Using VASP with PBEsol, we change the biaxial strain in the (001) plane for V6GaSi (Pm-3) until its volume per atom lies within 0.03 Å³ of 12.49 Å³. No setting other than -4.5, -3, -1.5 and 0 % can be run.

A first calculation at 0 % yields 12.87 Å³. The value so far is too high. Since stretching a crystal usually gives it more volume, the next setting is −1.5 %, which gives 12.72 Å³.

A straight line through the last two results points to roughly −3.8 %. We take −4.5 %, the nearest setting available, and get 12.28 Å³. The linear estimate from the last two runs is about −3.1 %, so the next run is at −3 %, the closest available setting: 12.50 Å³. The result is close enough to 12.49 Å³, and the search ends here.